## Finding a transverse speed of sound match among crystals that contain germanium

Which of 14 crystals that contain germanium has a transverse speed of sound of 1.21 km/s, within 0.10 km/s? Candidates are calculated one by one with PET-OMat-S in UPET.

For each candidate, mean nearest-neighbour distance is already known from earlier calculations:

| candidate | structure | mean nearest-neighbour distance (Å) |
|---|---|---|
| W3Si4Ge2 | Fmm2 | 2.624 |
| Co2Ni6Si3Ge | P3m1 | 2.334 |
| Ge2BiSb3Te8 | Cm | 2.919 |
| Mn3Ru3Ge2 | Amm2 | 2.601 |
| Si4GePbN8 | Pm | 1.779 |
| W3Si5Ge | Cm | 2.616 |
| Ge3C | P-3m1 | 2.122 |
| Ni2Ge3 | P-3m1 | 2.477 |
| CuGeTe2 | P4/mmm | 2.868 |
| Ni6Si5Ge | Pmm2 | 2.348 |
| YCdGe | P6_3/mmc | 2.882 |
| ZrPdGe2 | Pmc2_1 | 2.622 |
| Co2Pt2Si3Ge | Pm | 2.328 |
| MgGeAs2 | Pna2_1 | 2.502 |

Earlier results on crystals that contain germanium show a trend: where mean nearest-neighbour distance is larger, transverse speed of sound is mostly lower. Candidates are chosen with this in mind.

Si4GePbN8 is run first and gives 3.87 km/s. This is too high, so a crystal with a larger mean nearest-neighbour distance comes next: CuGeTe2, whose mean nearest-neighbour distance is 2.868 Å. It gives 1.76 km/s. Result too high. Next candidate Ge2BiSb3Te8, mean nearest-neighbour distance 2.919 Å, larger than before. Result 1.17 km/s. Target met. This crystal ends the search after three runs.